In this part we want to find the biaxial strain in the (001) plane at which the volume per atom of SiGeSnN4 (Cm) reaches 10.63 Å³, within 0.02 Å³. To answer this we ran calculations with PET-OMat-S+D3(BJ) in UPET. The calculations could be done at -1, -0.5, 0, +0.5 and +1 % only.

The first run, at 0 %, gives 10.48 Å³. Since stretching a crystal usually gives it more volume and our value was too low, it made sense to try +1 % next. That run gave 10.67 Å³. Since the results at 0 % and +1 % are on either side of the target, the next run is at +0.5 %, in between. It gives 10.58 Å³. Neither +0.5 % nor +1 % gets within the tolerance of the target, even though 10.63 Å³ lies between their results and no setting lies between them. The best we have is +1 % at 10.67 Å³. Interpolating linearly gives an estimate of about +0.78 %.

The table that follows gives each of these runs in the order they were performed.

| strain (%) | volume per atom (Å³) |
|---|---|
| 0 | 10.48 |
| 1 | 10.67 |
| 0.5 | 10.58 |